To find the pressure that brings the density of SbAsTe2S (R3m) to 6.081 g/cm³ within 0.020 g/cm³, a series of PBE+D3(BJ) calculations was run in VASP 6.6.1. Calculations are, however, available only at 0, 1, 2, 3 and 4 GPa, so the answer must be drawn from these settings alone.

The calculation at 2 GPa returns 6.331 g/cm³.

It is known that pressure raises the density. As the result obtained so far is too high, the search moves accordingly to 1 GPa, where the value is 6.212 g/cm³.

Taking the last two results to lie on a straight line gives an estimate of about -0.1 GPa, and the run is made at the nearest available setting, 0 GPa. It gives 6.071 g/cm³.

This falls within the tolerance, and the search concludes after three runs.